### Candidates for a given bulk modulus among crystals that contain silicon

Among 10 crystals that contain silicon, a crystal with a bulk modulus of 162.14 GPa, within 6.00 GPa, is sought. Candidates are calculated one after the other with PET-MAD-S 1.6 in UPET.

The volume per atom of each candidate, as known from earlier calculations, is listed in the following table.

```
candidate       structure  volume per atom (Å³)
TiNbMo2Si4           Pmm2                14.908
Nb2Mo2Si7Ge          P4mm                14.069
Si3Ge9Sn4            P3m1                25.324
SiCN2              Pmn2_1                 8.911
BaNaLi4Si2           Pmm2                22.438
Li2ZnSiS4             I-4                19.349
Ba4Mg2In2Si3Ge       Fmm2                30.752
Be2SiSnAs4            I-4                20.561
HfTi2WSi4              Pm                14.982
WMoSi3Ge               Cm                13.729
```

The selection is guided by a trend seen in earlier results for crystals that contain silicon: where the volume per atom is larger, the bulk modulus is mostly lower. A first calculation was made for SiCN2, giving 207.45 GPa. The last result lies above the target, which points to a crystal with a larger volume per atom. WMoSi3Ge, at 13.729 Å³, produces 187.51 GPa. Drawing a straight line through the last two results gives a volume per atom of about 19.859 Å³ for the target. Among those left, Li2ZnSiS4 (19.349 Å³) is nearest, and it yielded 46.91 GPa. A linear estimate from the last two results places the target near a volume per atom of 14.743 Å³. The closest remaining candidate is TiNbMo2Si4, at 14.908 Å³, for which 166.92 GPa was obtained. The result matches the target, 162.14 GPa, and this crystal is accepted. The search is completed after four runs.